The mean nearest-neighbour distance of Al2GaInO6 (R3) should come to 1.8902 Å, within 0.0010 Å. The pressure that achieves this is sought with PBEsol in Quantum ESPRESSO. At 0, 2.5, 5 and 7.5 GPa a run is possible, and at no other setting.

At 2.5 GPa, the first result is 1.9036 Å. Because pressure usually brings the atoms closer together, a value that is too high calls for a move toward 7.5 GPa. There the result is 1.8899 Å. Close enough to 1.8902 Å. The search stops after two runs. Between the runs, exactly 1.8902 Å would fall near 7.39 GPa.